Which of 8 crystals that contain vanadium comes to an elastic constant C33 of 380.6 GPa, within 9.0 GPa, was determined through successive PET-MAD-S 1.6 calculations in UPET, one candidate per run. For each candidate, the formation energy had already been calculated. These values are as follows.

```
candidate,structure,formation energy (eV/atom)
Hf2VN3,P-3m1,-1.685
VGaC2,R3m,0.262
V2SiC,R-3m,-0.530
V2Ga,I4/mmm,-0.227
Zr2HfV2N5,R-3m,-1.624
YVCu2Si4,P4mm,-0.321
NbVSiC,R3m,-0.492
VMoC2,R-3m,-0.240
```

Among crystals that contain vanadium, a higher formation energy has in earlier results mostly gone with a lower elastic constant C33, which served as a guide in choosing the next candidate.

The initial candidate, VGaC2, has a calculated elastic constant C33 of 283.3 GPa.

As the value is below the target, NbVSiC is chosen next for its lower formation energy of -0.492 eV/atom, and it gives 326.7 GPa.

From the last two results, a linear estimate points to a formation energy of about -1.428 eV/atom. Among the crystals not yet calculated, Zr2HfV2N5 lies nearest, at -1.624 eV/atom, and gives 393.6 GPa.

As the value is above the target, V2SiC is chosen next for its higher formation energy of -0.530 eV/atom, and it gives 383.4 GPa.

This crystal is therefore the one that was sought, and the search ended there.